Which of the crystals of the Cu3Au type that contain platinum has the lattice parameter a I was after

I wanted to find, among 8 crystals of the Cu3Au type that contain platinum, one with a lattice parameter a of 3.99 Å give or take 0.01 Å. Each candidate was calculated in turn with PET-MAD-S 1.6 in UPET. I started from the mean atomic mass, which is known for all candidates:

```
candidate  mean atomic mass (u)
ZnPt3                       163
InPt3                       175
AgPt3                       173
Pd3Pt                       129
GaPt3                       164
AlPt3                       153
ScPt3                       158
AuPt3                       196
```

In earlier results for crystals of the Cu3Au type that contain platinum, the ones with a higher mean atomic mass mostly had a larger lattice parameter a, which is what I used here.

I started with Pd3Pt, which gives 3.91 Å. To bring the value up, ZnPt3 is chosen for its higher mean atomic mass (163 u). Result: 3.90 Å. That result for ZnPt3 goes against the trend, so the mean atomic mass alone doesn't decide it. I continued from this point. To bring the value up, AuPt3 is chosen for its higher mean atomic mass (196 u). Result: 3.99 Å. This crystal is the one I was searching for.